Tuning the density of Ba2SrTi3O9 (P4mm) by biaxial strain in the (001) plane

We want to find the biaxial strain in the (001) plane at which the density of Ba2SrTi3O9 (P4mm) reaches 5.44 g/cm³, within 0.01 g/cm³. To answer this, we run calculations with PET-OMat-S in UPET 0.3.1. For this question, the available settings are -2.4, -1.6, -0.8 and 0 %, and we cannot compute any values in between.

At 0 %, our first run yields 5.48 g/cm³.

I start at one end of the range, and the result is too high. This leaves settings on one side only. With -0.8 %, the value becomes 5.47 g/cm³.

We keep the direction of the last step and go further, to -1.6 %, where we get 5.44 g/cm³.

This lies within the tolerance of the target, so the search ends after three runs.

Here are all the runs described above, listed from first to last:

```
strain (%)  density (g/cm³)
0                      5.48
-0.8                   5.47
-1.6                   5.44
```